The aim is to identify, among 10 crystals of space group Imm2, one with a band gap of 2.0 eV within 0.1 eV. The candidates are calculated one after the other with LAK in VASP. All calculations were performed on structures that had been relaxed with r2SCAN beforehand. For all candidates the mean atomic mass is known in advance. The values are given in the following table.

| candidate | mean atomic mass (u) |
|---|---|
| Mg7SeS6 | 31.53 |
| Si5Ge | 35.51 |
| Al5SbAs2P2 | 46.85 |
| Hf2SeS | 117.00 |
| MgZn2O3 | 33.84 |
| Ti2SeS | 51.69 |
| Al3In2As4P | 64.12 |
| Al3Sb2As4P | 65.51 |
| In3SbAsP | 95.35 |
| Zr2SeS | 73.37 |

In earlier results for crystals of space group Imm2, the band gap mostly falls as the mean atomic mass rises, a higher mean atomic mass going with a smaller band gap. This trend guides the selection.

The first candidate is In3SbAsP, for which a band gap of 0.5 eV is obtained. The value is too low. The next candidate is therefore Al3In2As4P, whose mean atomic mass is lower, at 64.12 u, and for which 2.0 eV is obtained. The result lies within the tolerance of the target, so this is the crystal that was looked for, and the search is concluded after two runs.